The aim is a lattice parameter c of 14.9359 Å for AlBN2 (Amm2), with a tolerance of 0.0030 Å. The required pressure is located by a series of PBE+D3(BJ) calculations in Quantum ESPRESSO. The settings considered here are restricted to 0, 2, 4 and 6 GPa.

An initial run is made at 4 GPa and results in 14.9551 Å. It is known that pressure usually shortens the lattice parameters. With the current value too high, the calculation was therefore repeated at 6 GPa, which yielded 14.9369 Å. The result is therefore sufficiently close to the target of 14.9359 Å, and no further runs were needed.